The aim is the strain along [11-20] under uniaxial stress at which InCuSe2 (R3m) has a uniaxial stress of 0.6 GPa, within 0.1 GPa. Runs with PET-OMat-S in UPET are used to find it. Runs are available only at -2, -1, +1 and +2 %.

Starting at +2 % gives a value of 1.1 GPa. It is known that more stretching needs more tensile stress. The value so far being too high, +1 % was chosen next and gave 0.6 GPa. The value is close enough to the target, so no further run is needed. The search took two runs.